Calculations with PET-OMat-S+D3(BJ), performed with UPET 0.3.1, are used to establish at which biaxial strain in the (111) plane the density of CdTe (zinc blende) comes to 5.679 g/cm³ within 0.010 g/cm³. The settings open to calculation are restricted to 0, +0.75, +1.5 and +2.25 %.

A first calculation is made at +2.25 %, giving 5.597 g/cm³. Because the current result is too low and stretching a crystal usually lowers its density, the search proceeds to +1.5 %. The value found there is 5.647 g/cm³. A linear estimate from the last two runs places the target at about +1.02 %. The run is therefore made at +0.75 %, the nearest available setting, and yields 5.696 g/cm³. The target of 5.679 g/cm³ lies between the results for the neighbouring settings +0.75 % and +1.5 %, but neither result falls within the tolerance. The closest is obtained at +0.75 %, with 5.696 g/cm³. A linear interpolation between the two results reaches the target at about +1.01 %.